This section determines the pressure required for GaB3Sb2As2 (P3m1) to reach a volume per atom of 16.6 Å³ within 0.1 Å³. All runs were performed in GPAW at the PBEsol level. Of all conceivable settings, runs are possible only at 0, 4, 8 and 12 GPa.

The first setting tested was 0 GPa, giving 17.9 Å³. As the result is too high and pressure lowers the volume per atom, the search was moved accordingly. With 4 GPa, 17.2 Å³ was obtained.

Joining the last two results by a straight line puts the target at roughly 7.4 GPa. At 8 GPa, the nearest available setting, the result was 16.7 Å³. This lies within the tolerance, and the search was completed.